Goal: a volume per atom of 14.973 Å³, within 0.200 Å³, among 9 crystals that contain scandium. Method: r2SCAN+rVV10 in the unnamed code, applied to one candidate after another.

For each candidate, the mean atomic mass is already known:

```
candidate            mean atomic mass (u)
ScZnPd (Cmcm)                        72.3
Sc2O3 (Pna2_1)                       27.6
ScTaO4 (Pc)                          48.3
Sc2Te2Se (R-3m)                      84.8
Sc3AlGaN5 (R3m)                      30.2
ScZn2Al2InO8 (C2/m)                  33.7
ScNb2VB4 (Amm2)                      40.6
ScZnPt (Cmcm)                       101.8
Sc2PC2 (I4/mmm)                      29.0
```

Among crystals that contain scandium, a higher mean atomic mass mostly goes with a larger volume per atom. Earlier results show this. It guides which candidate to try next.

First candidate: Sc3AlGaN5, with a volume per atom of 10.293 Å³. The result is too low. ScTaO4 has a higher mean atomic mass, namely 48.3 u. It comes out at 10.721 Å³. Below the target, so we move to a higher mean atomic mass. ScZnPd (72.3 u) yields 16.849 Å³. The search ends here without a match. From the results so far and the rule that guided the search, the wanted crystal should have a mean atomic mass between 48.3 u and 72.3 u. None of the untried candidates has a mean atomic mass in that range. The closest result was that of ScZnPd, at 16.849 Å³.